Locating a wanted electron affinity among films with (001) faces that contain oxygen

The aim is to identify, among 10 films with (001) faces that contain oxygen, one with an electron affinity of 4.326 eV within 0.100 eV, and to this end the candidates are calculated one at a time with PW91 in GPAW. The crystal structures used in these calculations had previously been relaxed with PBE. As a starting point, the table below collects the band gap of each candidate, as obtained in earlier calculations.

| candidate | crystal structure | film | band gap (eV) |
|---|---|---|---|
| MgO(001) | rock salt | 12.8 Å | 3.610 |
| BaWO4(001) | I4_1/a | 12.9 Å | 4.463 |
| SnO2(001) | Pbcn | 10.6 Å | 0.500 |
| NbInO4(001) | P2/c | 7.8 Å | 2.282 |
| HfO2(001) | rutile | 8.1 Å | 3.155 |
| Ag2CO3(001) | P2_1/m | 5.0 Å | 1.478 |
| Ga2Ge2O7(001) | C2/c | 13.9 Å | 2.696 |
| NaLuO2(001) | I4_1/amd | 7.5 Å | 2.725 |
| SiO2(001) | P4_12_12 | 10.6 Å | 4.066 |
| MgHf2O5(001) | Cmcm | 10.5 Å | 3.561 |

Earlier results for films with (001) faces that contain oxygen show that those with a larger band gap mostly have a smaller electron affinity, and this trend guides the choice of candidates.

For the first candidate, BaWO4(001), the result is 2.528 eV. This falls short of the target, and the search therefore turns to a crystal with a smaller band gap, namely HfO2(001) (3.155 eV). Its result is 2.119 eV. Against the rule of thumb, HfO2(001) takes the value further from the target, so the band gap evidently does not decide the outcome on its own. The search goes on from here. With the value too low, the next choice is Ag2CO3(001), which has a smaller band gap of 1.478 eV and gives 4.334 eV. This crystal thus meets the target of 4.326 eV, which concludes the search.